Suppose we need GaCuO2 (R-3m) with a maximum zone-centre vibration frequency of 706.5 cm⁻¹, within 2.0 cm⁻¹. Which share of Ga replaced by Al achieves this? Calculations with PBEsol in VASP will tell. Calculations are available only at the following settings: 0, 33.3, 66.7 and 100 %.

We begin at 66.7 % and obtain 737.1 cm⁻¹. So far the value is above the target. A second point at 33.3 % gives 720.9 cm⁻¹. Drawing a straight line through the last two points gives an estimate of about 4 %. We run the nearest setting, 0 %, and get 705.3 cm⁻¹. We have reached the target of 706.5 cm⁻¹ within the tolerance, so we stop.